# A crystal with a set Debye temperature, sought among crystals of space group P4/mmm

Among 9 crystals of space group P4/mmm, we seek one with a Debye temperature of 294.4 K (within 20.0 K). Candidates are calculated singly, with PET-OMat-S in UPET 0.3.1, until one meets this. As a guide, the table below shows the mean atomic mass of each candidate, known beforehand.

| candidate | mean atomic mass (u) |
|---|---|
| K2ZrMoO6 | 36.1 |
| In4CuAu | 120.0 |
| NbGa2Ni9 | 63.4 |
| RbSr3AsSe2 | 83.0 |
| Cr2CoPd | 67.3 |
| Zn4Ni5Si | 58.3 |
| MoTeO6 | 39.9 |
| In2Co | 96.2 |
| Hg4Te2SeS | 146.1 |

Within crystals of space group P4/mmm, earlier calculations suggest that a higher mean atomic mass usually comes with a lower Debye temperature. That tendency guides which candidate is tried next. First, K2ZrMoO6 is calculated, giving 632.3 K. That is too high, so the next candidate is a crystal with a higher mean atomic mass: In2Co, whose mean atomic mass is 96.2 u. It gives 282.8 K. This is the crystal that was sought, so the search stops after two runs.